The search covered 10 crystals that contain nitrogen, and the aim was a bulk modulus of 160.2 GPa, within 5.0 GPa. The bulk modulus was obtained for each candidate in turn with SevenNet-l3i5+D3(BJ) in SevenNet. Previous calculations supplied the volume per atom of all candidates, which are set out in the following table.

```
candidate    structure  volume per atom (Å³)
LiCdN           P2_1/c                 13.41
Y3AlGa2N6           Cm                 14.28
YAl2Ga2InN6         C2                 12.81
ScInN2          P4/mmm                 12.00
HfSi4GeN8           Pm                 11.79
In7As3P3N         Imm2                 24.92
SiGe2Sn3N8          Pm                 14.08
AlCuNCl           P3m1                 13.67
Be2InN2Cl        P-6m2                 10.87
HfTiSi2N4O2         P1                 13.42
```

In choosing among the candidates, use was made of earlier results for crystals that contain nitrogen: those with a larger volume per atom had mostly shown a lower bulk modulus. The first candidate was HfSi4GeN8, whose bulk modulus came out at 183.6 GPa. As the value was above the target, AlCuNCl was calculated next, having a larger volume per atom, 13.67 Å³. It gave 128.3 GPa. A linear estimate from the last two results placed the target near a volume per atom of 12.59 Å³. The closest remaining candidate was YAl2Ga2InN6, with 12.81 Å³, which gave 160.5 GPa. This result met the target of 160.2 GPa within the tolerance, so the crystal sought had been identified after three runs.